# Search for a target Fermi velocity among crystals of space group R-3m

I go through 10 crystals of space group R-3m one by one, calculating the Fermi velocity with revTPSS in VASP, until one is within 0.400 ×10⁵ m/s of 4.740 ×10⁵ m/s.

The mean nearest-neighbour distance of every candidate is known from earlier calculations. I list them here.

| candidate | mean nearest-neighbour distance (Å) |
|---|---|
| GeSn | 2.63 |
| Fe2PBr | 2.33 |
| InSn | 3.30 |
| FeNi | 2.48 |
| RhRu | 2.67 |
| SiSn | 2.54 |
| PtIr | 2.73 |
| CdSnAs2 | 2.82 |
| AgSn | 2.93 |
| CdSiN2 | 1.80 |

My choice follows earlier results for crystals of space group R-3m, in which a larger mean nearest-neighbour distance mostly came with a higher Fermi velocity.

1. Run 1 is Fe2PBr, giving 1.681 ×10⁵ m/s.
2. The result is too low. Next is GeSn, with a mean nearest-neighbour distance of 2.63 Å, which is larger. It gives 5.416 ×10⁵ m/s.
3. A straight line through the last two results puts the target at a mean nearest-neighbour distance of about 2.58 Å. Of the candidates left, SiSn is nearest (2.54 Å), and it gives 4.691 ×10⁵ m/s.

This is the crystal I was looking for, and the search ends after three runs.